## Tuning the band gap of MoSe2 (P6_3/mmc) by pressure

I now ask what pressure brings the band gap of MoSe2 (P6_3/mmc) to 1.08 eV, allowing a tolerance of 0.01 eV. To find out, I carried out a series of HSE06@PBE calculations in GPAW. The atomic positions and cell shapes are those obtained by an earlier relaxation with PBE+D3(BJ). The available data are limited to the settings 0, 1, 2 and 4 GPa.

The first run, at 4 GPa, gives 0.91 eV.

I began at one end of the range of settings, and the result there was too low. All remaining candidates lie on the opposite side, so the second run uses 1 GPa. It gives 1.08 eV. The result falls within the tolerance, and two runs were enough to reach it.